We want to find, among 11 germanium-doped crystals, one whose substitution energy is 0.45 eV to within 0.03 eV. Each candidate is calculated in turn with MACE-MPA-0 in MACE 0.3.16. Earlier calculations provide the distance to the site's neighbours of each candidate, and we list these values here.

| candidate | crystal structure | defect | mean distance to neighbours (Å) |
|---|---|---|---|
| GaInSb2 | R3m | Ge-doped, cell of 32 atoms | 2.72 |
| Al2In4Sb3As3 | P3m1 | Ge-doped, cell of 36 atoms | 2.56 |
| TiTaAl12Mo2 | I4/mmm | Ge-doped, cell of 32 atoms | 2.76 |
| ScBS3 | I-4m2 | Ge-doped, cell of 25 atoms | 2.34 |
| GaHg2PtPb2 | R-3m | Ge-doped, cell of 24 atoms | 2.96 |
| GaPt6Bi | P4/mmm | Ge-doped, cell of 32 atoms | 2.80 |
| ZnSnAs2 | I-42d | Ge-doped, cell of 32 atoms | 2.55 |
| GaInAsP | P3m1 | Ge-doped, cell of 36 atoms | 2.53 |
| La2AlGaO6 | R-3 | Ge-doped, cell of 40 atoms | 1.93 |
| SiCO4 | C222_1 | Ge-doped, cell of 24 atoms | 1.77 |
| Al3Ga2InN6 | P3m1 | Ge-doped, cell of 36 atoms | 1.91 |

Earlier results for germanium-doped crystals show that those with a larger distance to the site's neighbours mostly have a lower substitution energy. This guides the choice of the next candidate.

1. The search opens with Ge-doped TiTaAl12Mo2, whose substitution energy is 0.87 eV.
2. Since the result is too high, we move to Ge-doped GaHg2PtPb2, whose distance to the site's neighbours of 2.96 Å is larger. Its result is 0.46 eV.

This crystal is the one we were looking for, found after two runs.